At which biaxial strain in the (001) plane does Si5SnC6 (Cm) have a density of 4.16 g/cm³? We accept a deviation of 0.02 g/cm³. The calculations use PBE in CP2K 2026.2. Only the settings -3, -2, -1 and 0 % can be used for the runs.

First we calculate at 0 %. This gives 4.04 g/cm³. So far the result is too low. We use a known fact here: stretching a crystal usually lowers its density. This points to -2 %, which gives 4.19 g/cm³.

Between -2 % and 0 % the target must be crossed. So the next run is at -1 %. This gives 4.11 g/cm³. The closest result is 4.19 g/cm³, from -2 %. It is still outside the tolerance. The target 4.16 g/cm³ lies between the results for the neighbours -2 % and -1 %. A straight line between these results crosses the target at about -1.6 %.

Here are all the runs, listed in the order in which they were done.

```
strain (%),density (g/cm³)
0,4.04
-2,4.19
-1,4.11
```